# Screening crystals that contain cadmium for a chosen value of the Debye temperature

The task is to find, among 14 crystals that contain cadmium, a crystal whose Debye temperature is 437.15 K to within 9.00 K. Candidates are computed one by one with SevenNet-0 in SevenNet.

The candidates and their known mean atomic masses are as follows.

```
candidate   structure  mean atomic mass (u)
CdO         rock salt                    64
MgCd2CoO4        P3m1                    47
Zn2Cd2SeS3       P3m1                    66
CdCu3S4          P3m1                    54
ZnCd4Te4Se        R3m                   110
Ti2MnCdO6          R3                    36
MgZn2CdO4       I-42m                    41
MgZn3Cd2O6         Cm                    45
K2ZnCdF6       P4/mmm                    37
Mg3Cd3SeS5       Pmm2                    54
MgZn6CdO8          Cm                    41
Cd8Te4Se3S       P3m1                   105
Mg3Cd5O8           Pm                    48
CdCu2SiO4      Pmn2_1                    41
```

In earlier results for crystals that contain cadmium, candidates with a higher mean atomic mass have mostly had a lower Debye temperature, which points the search in a useful direction.

Our first choice is MgZn2CdO4. Its Debye temperature is 368.01 K.

That is too low, so next we take a crystal with a lower mean atomic mass: Ti2MnCdO6, whose mean atomic mass is 36 u. It gives 443.11 K.

That matches 437.15 K within the tolerance, so this crystal is the one sought, found after two runs.